### On the strain along [0001] under uniaxial stress required for a given density in ZrHfMo4N6 (P-3m1)

Using VASP 6.6.1 and PBEsol, a series of runs was performed on ZrHfMo4N6 (P-3m1) to locate the strain along [0001] under uniaxial stress at which its density equals 9.85 g/cm³ within 0.01 g/cm³. Only the following settings can be computed: -3, -2, -1 and 0 %.

The first run, at −2 %, gives 9.88 g/cm³. The result up to this point is too high. Given that stretching a crystal usually lowers its density, the setting −1 % is taken next, and it gives 9.85 g/cm³. This value meets the target within the tolerance, and the search is therefore complete.